# Using the biaxial strain in the (100) plane to bring the electronic permittivity of InPS4 (I-4) to a wanted value

The task in this exercise is to find the biaxial strain in the (100) plane that brings the electronic permittivity of InPS4 (I-4) to 5.08, to within 0.01, using r2SCAN as implemented in the unnamed code. Calculations are available only at the following settings: -1.5, -0.75, 0, +0.75 and +1.5 %.

To start, we try -1.5 %, which gives 5.21. Here the first result is too high, and it came from an extreme setting. That leaves settings on one side only. Taking -0.75 % next, we obtain 5.16. Next, a straight line through the two latest points suggests about +0.45 %. The nearest available choice, +0.75 %, yields 5.08. This is within the tolerance, so the search ends.